**Matching a target electron affinity within a set of sheets that contain sulfur**

Which of 9 sheets that contain sulfur has an electron affinity of 5.294 eV, within 0.100 eV? To find out, we calculate the electron affinity for one candidate after another with SCAN in VASP. The crystal structures used here had been relaxed beforehand with PBE. Earlier calculations already give the band gap of each candidate, as listed in the table below.

| candidate | band gap (eV) |
|---|---|
| Al2SeS | 2.37 |
| PbS | 1.54 |
| Bi2S3 | 1.28 |
| Pb4SO3 | 1.76 |
| WMoS4 | 1.80 |
| Ga2In4Se3S3 | 1.83 |
| Pb2SO | 1.51 |
| Sc4Se3S3 | 1.87 |
| Ga2S3 | 0.80 |

For sheets that contain sulfur, earlier results suggest that the band gap and the electron affinity mostly move in opposite directions, so those with a larger band gap tend to have a smaller electron affinity. This guides the choice. The first candidate is Pb4SO3, and its electron affinity comes out as 2.600 eV. Because the result is too low, we choose Bi2S3 next, whose band gap of 1.28 eV is smaller. Its value is 5.398 eV. That is too high, so a crystal with a larger band gap is next: Pb2SO, whose band gap is 1.51 eV. It gives 2.857 eV. The search is closed without a match. In the course of three runs, the computed results and the search rule together indicated that the crystal we want should have a band gap between 1.28 eV and 1.51 eV, yet none of the candidates still left to try has a band gap in that span. The closest we came was with Bi2S3, at 5.398 eV.